Ga2O3 (corundum): adjusting pressure to reach a target minimum direct gap

The aim is to find the pressure at which Ga2O3 (corundum) has a minimum direct gap of 2.69 eV, to within 0.02 eV. The runs use PBE in the unnamed plane-wave code. We can only run the calculations at -2, -1, 0, 0.9, 2.1, 4.5, 9, 15 and 30 GPa.

Run one is at 0 GPa. It gives 2.63 eV.

That is too low. One run does not show which way to go, so a second run follows at 9 GPa. It gives 3.09 eV.

Following a straight line through the two latest results, the target should lie near 1.17 GPa. The run at 0.9 GPa, the nearest setting, gives 2.68 eV.

The value lies within the tolerance of the target, so no further runs are needed.